The aim is to find, among 9 crystals that contain gallium, one with a bulk modulus of 155.5 GPa to within 5.0 GPa. Each candidate is calculated in turn with PET-MAD-S 1.6 in UPET. Known values of the volume per atom, from earlier calculations, are as follows:

```
candidate             volume per atom (Å³)
AlGaIn2Sb4 (I-42m)                  32.029
Sc2AlGa3In2N8 (C2/m)                10.468
GaInSe2 (R3m)                       25.384
Al2Ga3Sb3As2 (R3m)                  26.413
GaInC3N6 (R3c)                      12.524
Al2GaSb2N (Cm)                      21.104
AlGaIn4N6 (Cm)                      13.864
Al2GaCd3Sb3Te3 (Cm)                 32.059
AlGa3F12 (Im-3m)                    12.870
```

The choice is guided by earlier results for crystals that contain gallium: where the volume per atom is larger, the bulk modulus is mostly lower.

Starting with GaInSe2, we obtain 28.1 GPa. Too low. The next choice is Sc2AlGa3In2N8, whose volume per atom of 10.468 Å³ is smaller, and its result is 225.6 GPa. The straight line through the last two results reaches the target at a volume per atom of about 15.762 Å³. Next is AlGaIn4N6, whose volume per atom of 13.864 Å³ is nearest, and the result is 155.7 GPa. This is within the tolerance, so this crystal is the one sought.